## Finding the right share of Zn replaced by Hg for a target volume per atom in ZnSe (wurtzite)

My question here is simple: what share of Zn replaced by Hg brings the volume per atom of ZnSe (wurtzite) to 24.8 Å³, give or take 0.3 Å³? To find out, I ran MACE-MPA-0 calculations in MACE 0.3.16. The settings available to me were limited to 0, 25, 50, 75 and 100 %.

I started at 50 % and got 27.1 Å³. That is too high, and one run does not tell me which way to go, so I tried 25 % next. It gives 25.4 Å³. The direction was right, the distance too short. At 0 %, further on, I get 23.8 Å³. No available setting meets the target of 24.8 Å³ within the tolerance. It sits between the results for 0 % and 25 %, which are neighbours, and the nearer one is 25 % at 25.4 Å³. Interpolating linearly between the two puts the target at about 16 %.